I wanted to know at which biaxial strain in the (0001) plane the volume per atom of CaPbF4 (R-3m) would come to 15.61 Å³, within 0.03 Å³. This was worked out with PET-MAD-S 1.6 calculations in UPET. Calculations could be done only for the settings -2, -1, 0, +1 and +2 %, and no values between or beyond these were available.

I started at 0 %, which gave 15.45 Å³.

At this point the value was too low. From physics, stretching a crystal usually gives it more volume. Following this, +1 % was run next and gave 15.61 Å³.

This was within the tolerance of the target, so the search ended.